Question: at which biaxial strain in the (0001) plane does the density of VSnS4 (P3m1) reach 4.210 g/cm³, within 0.005 g/cm³? Answered by calculations with PBE+D3(BJ) in VASP. Settings that can be run are limited to -1, -0.5, 0, +0.5 and +1 %.

Run 1, at 0 %, gives 4.153 g/cm³. The value is too low. Stretching a crystal usually lowers its density, so the search moves to -0.5 %, which gives 4.182 g/cm³. From a linear estimate through the last two points, the target lies at about -0.98 %. The nearest setting available is -1 %, which gives 4.212 g/cm³. The target was 4.210 g/cm³, and this result is within tolerance. Done.